### A target Debye temperature among crystals of three elements

The question is which of 14 crystals of three elements has a Debye temperature of 148.56 K, within 20.00 K. The Debye temperature is calculated with PET-OMAD-S in UPET 0.3.1, one candidate at a time.

For every candidate, the mean atomic mass is already available. The list follows.

| candidate | mean atomic mass (u) |
|---|---|
| Al2CuAg (P-6m2) | 56 |
| AgPtBi2 (P-3m1) | 180 |
| Y3TlC (Pm-3m) | 97 |
| Al3P2N (Cmc2_1) | 26 |
| ZrTa6C7 (Immm) | 90 |
| Cd8Se5S3 (P2/m) | 87 |
| LiYSe2 (R-3m) | 63 |
| Ti5SeS3 (Cm) | 46 |
| IrSbTe (P2_13) | 147 |
| CdGeAs2 (Aem2) | 84 |
| CsBiTe2 (R-3m) | 149 |
| Si3SnO8 (Cmmm) | 28 |
| BaTiO3 (R3m) | 47 |
| Cu2AgSn (Pm) | 88 |

The choice of candidate relies on earlier results for crystals of three elements. In those results, the Debye temperature is mostly lower where the mean atomic mass is higher. The search starts with IrSbTe. The result is 308.06 K. This is too high. So a crystal with a higher mean atomic mass is next: AgPtBi2, with 180 u. It gives 160.75 K. AgPtBi2 gives 160.75 K, which meets the target.